Our question is simple to state: what biaxial strain in the (0001) plane brings the strain normal to the plane of Zn4S3O (P3m1) to -1.47 %, to within 0.10 %? Calculations with MACE-MPA-0 in MACE 0.3.16 will tell us. Runs are available at -2, -1, +1 and +2 % and at no other settings.

Starting at -1 %, the calculation returns 0.71 %.

The value so far is too high. We know that a crystal that is stretched in a plane usually gets thinner across it, so the next setting to try is +2 %. It gives -1.43 %. This is within the tolerance of the target, so the search ends here after two runs.